At which pressure does the lattice parameter b of SrSnO3 (Imma) reach 7.967 Å, within 0.008 Å? Calculations with PET-MAD-S 1.6 in UPET answer this. The choice of setting is limited to 0, 2.5, 5, 7.5 and 10 GPa.

We begin at 0 GPa and get 8.061 Å. At this point the value is too high. The next setting follows from a known fact: pressure usually shortens the lattice parameters. So we take 2.5 GPa. This gives 8.015 Å. Draw a straight line through the last two results. It meets the target near 5.1 GPa. So the next run is at 5 GPa, which gives 7.972 Å. That is close enough. The search took three runs.

The table below lists all runs in the order in which they were made.

| pressure (GPa) | b (Å) |
|---|---|
| 0 | 8.061 |
| 2.5 | 8.015 |
| 5 | 7.972 |